Finding the pressure at which CsO2 (I4/mmm) attains a chosen mean nearest-neighbour distance

Using PBE in VASP, I searched for the pressure at which the calculated mean nearest-neighbour distance of CsO2 (I4/mmm) equals 1.8694 Å to within 0.0020 Å. Calculations can be carried out only at the following settings: 0, 0.5, 1, 1.5 and 2 GPa.

My first run used 0 GPa and gave a value of 1.9009 Å.

It is known that pressure usually brings the atoms closer together. As my value so far was too high, I moved to 1 GPa, where the calculation gave 1.8831 Å.

From a linear estimate through the last two points, the target should lie at roughly 1.77 GPa. I chose 2 GPa as the nearest available setting, which gave 1.8689 Å.

This is close enough to 1.8694 Å to fall within the tolerance, so no further runs were needed.